Among 10 crystals that contain cadmium, we look for a minimum direct gap of 1.18 eV, within 0.10 eV. Calculations with LDA (VWN) in FLEUR test the candidates one after another. All structures come from an earlier relaxation with PBEsol. Each candidate comes with a known mean atomic mass:

| candidate | structure | mean atomic mass (u) |
|---|---|---|
| MgZn2Cd3S6 | P3m1 | 57.05 |
| MgCd2S3 | P3m1 | 57.55 |
| BeCd3Se2S2 | Cmm2 | 71.04 |
| Cd3Se2S | P3m1 | 87.87 |
| SrCd3F8 | Pm-3m | 48.07 |
| Hf2ZnCdO6 | R3 | 63.08 |
| Cd6Se5S | P3m1 | 91.78 |
| MgCd2SeS2 | Imm2 | 65.37 |
| Mg3CdSe2S2 | Cmm2 | 50.92 |
| ZnCd3Se4 | P-43m | 89.81 |

The choice is guided by earlier results. In crystals that contain cadmium, a higher mean atomic mass mostly comes with a smaller minimum direct gap.

We start with Hf2ZnCdO6. The result is 3.46 eV. That is too high. So a crystal with a higher mean atomic mass comes next: Cd6Se5S, whose mean atomic mass is 91.78 u. It gives 0.41 eV. By a straight line through the last two points, the target needs a mean atomic mass near 84.53 u. Cd3Se2S is closest, at 87.87 u, and gives 0.39 eV. For Cd3Se2S, the value went the wrong way. So mean atomic mass alone does not decide the result. We continue. Since the value is too low, a lower mean atomic mass is needed. BeCd3Se2S2 has 71.04 u and gives 1.17 eV. It meets the tolerance. This crystal is the answer, found after four runs.